### Matching a wanted Fermi velocity within crystals with the zinc-blende structure

Among 12 crystals with the zinc-blende structure, we search for one whose Fermi velocity is 3.959 ×10⁵ m/s within 0.200 ×10⁵ m/s. The candidates are calculated one by one with r2SCAN, using VASP 6.6.1. The crystal structures had been relaxed with PBE before these calculations. Below are the candidates together with their known mean atomic mass.

```
candidate,mean atomic mass (u)
FeN,35
InSi,71
FeS,44
NbN,53
GePb,140
CdSb,117
GdO,87
CrSe,65
PdSe,93
GeSb,97
TiS,40
VN,32
```

Earlier results suggest a useful rule for crystals with the zinc-blende structure: those with a higher mean atomic mass mostly have a higher Fermi velocity. The search followed this rule.

For CrSe, the first candidate, the calculated Fermi velocity is 4.579 ×10⁵ m/s. Since the value is too high, the next choice is NbN, with a lower mean atomic mass of 53 u. Its result is 3.863 ×10⁵ m/s. That matches the target of 3.959 ×10⁵ m/s, and the search stops after two runs.